For Ba2ZrTiO6 (P4/mmm), the question is at which biaxial strain in the (110) plane the minimum direct gap reaches 2.366 eV, within 0.004 eV. Calculations with PBE in VASP answer it one run at a time. Only the following settings can be computed: -2.4, -1.6, -0.8 and 0 %.

A first calculation at 0 % yields 2.284 eV. The first run already used a setting at one end of the available range, and its result came out too low. That leaves only settings on one side to try, so the next run uses -0.8 %. It gives 2.308 eV. Following a straight line through the latest two runs leads to roughly -2.73 %. At -2.4 %, the closest setting, the value is 2.364 eV. With this, the target of 2.366 eV is met within the tolerance, and no further runs are needed.

The table below lists every run described above, in the order in which it was carried out.

```
strain (%)	minimum direct gap (eV)
0	2.284
-0.8	2.308
-2.4	2.364
```